This entry records a search among 13 crystals of three elements for a volume per atom of 10.922 Å³, within 0.700 Å³. I run PET-OMAD-S in UPET 0.3.1 for one candidate at a time.

For each candidate the table gives the known mean atomic mass.

```json
[
  {"candidate": "CdSnP2", "structure": "I-42d", "mean atomic mass (u)": 73},
  {"candidate": "TaBiO4", "structure": "Cmmm", "mean atomic mass (u)": 76},
  {"candidate": "LiCd2Ru", "structure": "Heusler", "mean atomic mass (u)": 83},
  {"candidate": "HfTiSi2", "structure": "R-3m", "mean atomic mass (u)": 71},
  {"candidate": "GaAl3N4", "structure": "P3m1", "mean atomic mass (u)": 26},
  {"candidate": "LiScPd2", "structure": "P4/mmm", "mean atomic mass (u)": 66},
  {"candidate": "Ti6Al5Ga", "structure": "C2/m", "mean atomic mass (u)": 41},
  {"candidate": "Li3AgCl4", "structure": "Pm-3m", "mean atomic mass (u)": 34},
  {"candidate": "SiGe5N8", "structure": "Pm", "mean atomic mass (u)": 36},
  {"candidate": "AlIn2Sb3", "structure": "I-4m2", "mean atomic mass (u)": 104},
  {"candidate": "Y4PS3", "structure": "Pm-3m", "mean atomic mass (u)": 60},
  {"candidate": "Li2PtF6", "structure": "P4_2/mnm", "mean atomic mass (u)": 36},
  {"candidate": "In2SbP", "structure": "Pmm2", "mean atomic mass (u)": 96}
]
```

The choice is guided by earlier results for crystals of three elements, where a higher mean atomic mass has mostly come with a larger volume per atom.

The first run, on SiGe5N8, gives 12.036 Å³.

That is too high, so I take a crystal with a lower mean atomic mass: Li3AgCl4, with 34 u. It gives 18.023 Å³.

The result for Li3AgCl4 moved away from the target, against the rule of thumb, so the mean atomic mass is not all that counts. I continue the search. To bring the value down I go to a lower mean atomic mass: GaAl3N4 at 26 u gives 10.698 Å³.

The result for GaAl3N4 is 10.698 Å³, which meets the target. In total I made three runs.